### Finding the biaxial strain in the (0001) plane that gives Al5InN6 (P31m) a set volume per atom

Unnamed-code calculations with PBE guide the search. The target is a volume per atom of 11.2 Å³ for Al5InN6 (P31m), within 0.1 Å³. We vary the biaxial strain in the (0001) plane. Only a fixed set of settings is available: -3, -1.5, 0, +1.5 and +3 %.

We begin with 0 %. This gives 11.4 Å³. Physics points the way here: stretching a crystal usually gives it more volume. With the value too high, we pick -3 %. The result is 10.9 Å³. The last two runs give a linear estimate of about -1.2 %. We choose -1.5 %, the closest setting, and find 11.2 Å³. This meets the target of 11.2 Å³. The search ends.

Here are all the runs in order.

\begin{tabular}{lr}
\hline
strain (\%) & volume per atom (Å³) \\
\hline
0 & 11.4 \\
-3 & 10.9 \\
-1.5 & 11.2 \\
\hline
\end{tabular}